Matching a desired surface energy within a set of films with (0001) faces that contain oxygen

To find a crystal among 15 films with (0001) faces that contain oxygen whose surface energy is 1.70 J/m², within 0.05 J/m², we run PET-OMAD-S calculations in UPET 0.3.1 for one candidate at a time. The table below lists the mean nearest-neighbour distance of each candidate, taken from earlier calculations.

| candidate | crystal structure | film | mean nearest-neighbour distance (Å) |
|---|---|---|---|
| Ga2O3(0001) | R-3c | 4.5 Å | 1.827 |
| In2O3(0001) | R-3c | 9.8 Å | 2.083 |
| Y2O3(0001) | P-3m1 | 17.7 Å | 2.260 |
| ZnSnO3(0001) | R-3 | 18.7 Å | 2.002 |
| YOF(0001) | R-3m | 18.8 Å | 2.294 |
| GeO2(0001) | P3_221 | 5.8 Å | 1.701 |
| Al2O3(0001) | R-3c | 17.4 Å | 1.829 |
| La2O3(0001) | P-3m1 | 12.1 Å | 2.457 |
| MgTiO3(0001) | R-3 | 13.9 Å | 1.890 |
| AlCoO3(0001) | R-3 | 8.6 Å | 1.833 |
| Lu2O3(0001) | P-3m1 | 17.2 Å | 2.226 |
| SiO2(0001) | P3_121 | 5.5 Å | 1.577 |
| MgNiO3(0001) | R-3 | 9.0 Å | 1.887 |
| GaInO3(0001) | R-3 | 14.1 Å | 1.988 |
| SnO2(0001) | P3_121 | 6.3 Å | 1.979 |

Earlier results help here. Among films with (0001) faces that contain oxygen, those whose mean nearest-neighbour distance is larger mostly have a surface energy that is lower, and this guides the choice. The search opens with AlCoO3(0001), whose surface energy is 1.56 J/m². The value lies below the target, so the next candidate should have a smaller mean nearest-neighbour distance. We choose Ga2O3(0001) (1.827 Å) and obtain 1.17 J/m². Against expectation, Ga2O3(0001) moved away from the target, a reminder that the mean nearest-neighbour distance is only a rough guide. Since the result is too low, we move to SiO2(0001), whose mean nearest-neighbour distance of 1.577 Å is smaller. Its result is 2.35 J/m². Joining the two most recent results by a straight line, the target should lie at a mean nearest-neighbour distance of roughly 1.715 Å. We therefore try GeO2(0001) (1.701 Å) and obtain 1.71 J/m². This is the crystal we wanted, and the search ended after four runs.